This section looks at the mean nearest-neighbour distance of Ni2SeS (P-6m2). We look for the strain along [1-100] under uniaxial stress where it equals 2.4097 Å, within 0.0020 Å. All runs use PBE in VASP 6.6.1. Only the following settings are possible for the runs: 0, +1, +2 and +3 %.

We begin with a run at 0 %. It gives 2.4281 Å.

The search started at one end of the range, and the result was too high. That leaves only the settings on one side. I chose +1 % for the next run. The result was 2.4212 Å.

The last two runs give a linear estimate of about +2.7 %. The nearest available setting is +3 %. It gives 2.4054 Å.

A straight line through the last two runs reaches the target at about +2.5 %. The nearest setting we can use is +2 %. It gives 2.4136 Å.

Between +2 % and +3 % there is no other setting. The target of 2.4097 Å lies between their results, but neither is within the tolerance. The closest is +2 %, with 2.4136 Å. A linear estimate gives about +2.5 %.